Which pressure gives Al4Cu11Ag (P-4m2) the lattice parameter a we want?

I want the lattice parameter a of Al4Cu11Ag (P-4m2) to come to 3.674 Å, within 0.004 Å, and I search for the pressure that achieves this with MACE-MPA-0 calculations in MACE. Runs are available at 0, 3, 6 and 9 GPa and at no other setting.

The first calculation is at 0 GPa. It gives 3.739 Å. The current result is too high. I use the fact that pressure usually shortens the lattice parameters to choose the side, and run 6 GPa. The result is 3.676 Å. This is within the tolerance of the target, so I stop here after two runs.